I want the in-plane stress of ZnSe (wurtzite) to come to -4.24 GPa, within 0.40 GPa, and I search for the biaxial strain in the (0001) plane that achieves this with PET-MAD-S 1.6 calculations in UPET. For this exercise, runs are possible at -3, -1.5, +1.5 and +3 % only.

I begin with +3 %, which yields 3.41 GPa. The value so far is too high. Since more stretching needs more tensile stress, I know which side to search on, and I try -1.5 % next. It gives -1.96 GPa. I fit a straight line to the last two runs and read off about -3.4 %. The run at -3 %, the nearest available setting, gives -4.15 GPa. The result lies within the tolerance, so I am done after three runs.